### Crystals of space group P6/mmm screened for a target mean nearest-neighbour distance

We look for a crystal with a mean nearest-neighbour distance of 2.3395 Å, within 0.0300 Å, among 11 crystals of space group P6/mmm. Candidates are calculated one at a time with LDA, using CP2K. For each candidate, the mean atomic mass is already known and is given in the following table.

| candidate | mean atomic mass (u) |
|---|---|
| KAl9Co2 | 33 |
| KZn9Co2 | 62 |
| YC2 | 38 |
| MoB2 | 39 |
| KIn9Co2 | 99 |
| LaH2F | 40 |
| RbC8 | 20 |
| KGa9Co2 | 65 |
| LaNi5 | 72 |
| FeSi | 42 |
| Hg2Pb | 203 |

Among crystals of space group P6/mmm, a higher mean atomic mass has mostly gone together with a larger mean nearest-neighbour distance in earlier results, and the search uses this to choose the next candidate.

First, KIn9Co2 is calculated, giving 2.7417 Å. Since the value is too high, the next choice is FeSi, with a lower mean atomic mass of 42 u. The result is 2.3444 Å. This is the crystal the search was looking for.